# Thickness of a film with (11-20) faces needed for a chosen minimum direct gap in GaAs (wurtzite)

Question: at which thickness of a film with (11-20) faces does the minimum direct gap of GaAs (wurtzite) reach 1.668 eV, within 0.040 eV? We answer this with HSE06@PBE calculations in GPAW. Structure relaxation was done separately, with PBE. The list of possible settings is fixed: 4.1, 6.1, 8.1 and 10.1 Å. Runs at other settings are not possible.

At 4.1 Å, the first calculation gives 2.445 eV.
The opening run used one end of the settings. Its value is above what we want. Only the settings on one side can help now. With 6.1 Å, the result is 1.986 eV.
Not far enough yet. Continuing in the same direction, we try 8.1 Å. This gives 1.972 eV.
Right direction, too short a step. A run at 10.1 Å gives 1.689 eV.
That is close enough to 1.668 eV. We stop after four runs.